We searched 10 crystals that contain aluminium for an effective electron mass of 0.370 mₑ (tolerance 0.020 mₑ), calculating one candidate after another with rSCAN in VASP 6.6.1. The crystal structures had been relaxed beforehand with r2SCAN. For each candidate, the band gap from earlier calculations is as follows:

| candidate | band gap (eV) |
|---|---|
| YScAlInN4 (Cm) | 1.845 |
| Al2GaSb2As (Imm2) | 0.798 |
| ZnAl2O4 (spinel) | 4.762 |
| Al5GaSb2P4 (Cm) | 0.906 |
| Al4GaInN6 (Cm) | 2.813 |
| Al3Ga3Sb5As (P3m1) | 0.356 |
| AlGaIn6S8 (Amm2) | 0.961 |
| SrHfAl2O6 (R32) | 4.302 |
| ScAl2InO6 (R3) | 4.113 |
| SrZrAl2O6 (P4/mmm) | 2.102 |

Earlier results for crystals that contain aluminium suggest that the effective electron mass is mostly larger where the band gap is larger, and the search uses this as a guide.

For YScAlInN4, the first candidate, the effective electron mass is 0.456 mₑ.

Above the target, hence a smaller band gap: AlGaIn6S8, with 0.961 eV, gives 0.416 mₑ.

That is too high, so next is a crystal with a smaller band gap: Al3Ga3Sb5As, at 0.356 eV. It gives 0.142 mₑ.

A linear estimate from the last two points suggests a band gap near 0.859 eV. The closest remaining candidate is Al5GaSb2P4, at 0.906 eV, giving 0.353 mₑ.

This crystal matches the target of 0.370 mₑ, and the search stops.